**Finding the biaxial strain in the (001) plane that gives Cr2FeAuO4 (C2/m) a chosen volume per atom**

The aim is to find the biaxial strain in the (001) plane at which the volume per atom of Cr2FeAuO4 (C2/m) reaches 12.09 Å³, within 0.02 Å³. Calculations with PBE in the unnamed code answer this. The search is restricted to 0, +1, +2 and +3 %, since runs are possible at these settings alone.

A first calculation is made at 0 %. It yields 11.71 Å³. It is known that stretching a crystal usually gives it more volume. With the current value too low, this fixes the side on which the next setting lies. The run at +2 % gave 11.97 Å³.

Drawing a straight line through the last two points places the target near +2.9 %. At +3 %, the nearest setting, the result is 12.09 Å³. The result meets the target of 12.09 Å³ within the tolerance. No further run is needed, and the search ends after three runs.